Worked exercise: searching films with (001) faces for a given ionisation energy

The task is to find, among 10 films with (001) faces, a crystal with an ionisation energy of 5.7 eV, within 0.1 eV. The ionisation energy is computed for one candidate after another, using LDA in GPAW. All crystal structures had been optimized with PBEsol before the calculations.

We already know the band gap for every candidate from earlier calculations. They are collected in the following table.

```
candidate	crystal structure	film	band gap (eV)
GeSnO4(001)	P2_1/c	5.1 Å	0.925
AlGaO3(001)	C2/m	11.1 Å	1.871
RhAsTe(001)	P2_13	6.2 Å	0.298
TiO2(001)	C2/m	12.5 Å	2.526
InS(001)	Pnnm	5.9 Å	0.723
KSbF6(001)	Fm-3m	13.6 Å	5.185
BaTiAg2Se4(001)	I222	8.4 Å	1.054
GeO2(001)	rutile	5.8 Å	2.255
MgWO4(001)	P2/c	9.9 Å	3.119
Zr3S2O4(001)	–	8 Å, S at the surface	1.370
```

Earlier results give us a guide for films with (001) faces. The band gap and the ionisation energy mostly rise together in them. So a larger band gap points to a higher ionisation energy.

A first calculation for GeO2(001) yields an ionisation energy of 8.4 eV.

This is too high. So we choose a crystal with a smaller band gap: InS(001), with 0.723 eV. It gives 5.6 eV.

This is within the tolerance. So this crystal is the one we were looking for.